Target: effective electron mass of 1.60 mₑ (tolerance 0.05 mₑ). Candidates: 9 crystals that contain oxygen. Method: RPBE, SIESTA 5.4.2, one candidate per run. All structures had been relaxed beforehand using PBEsol.

The minimum direct gap of each candidate is known from earlier calculations:

| candidate | structure | minimum direct gap (eV) |
|---|---|---|
| WO3 | P6/mmm | 1.3 |
| LuYTa2O8 | C2 | 4.2 |
| LaMg2TaO6 | R-3 | 4.4 |
| LaLuO3 | P-3m1 | 3.2 |
| SrHfO3 | P6_3/mmc | 3.8 |
| SrTiO3 | P6_3/mmc | 1.9 |
| LaYTa2O8 | C2 | 4.2 |
| Li2BiSbO6 | R3 | 1.9 |
| ZnSnO3 | R32 | 1.5 |

For crystals that contain oxygen, earlier results indicate that the effective electron mass is mostly larger where the minimum direct gap is larger. Candidates are selected accordingly.

1. For SrTiO3, the first candidate, the calculation gives 0.65 mₑ.
2. The result falls short of the target. The next choice, SrHfO3, has a larger minimum direct gap of 3.8 eV and gives 0.59 mₑ.
3. With SrHfO3, the search moved away from the target, showing that minimum direct gap is not all that counts. Since the value is below the target, LaMg2TaO6 is chosen for its larger minimum direct gap (4.4 eV). Result: 1.56 mₑ.

This crystal is the one that was looked for.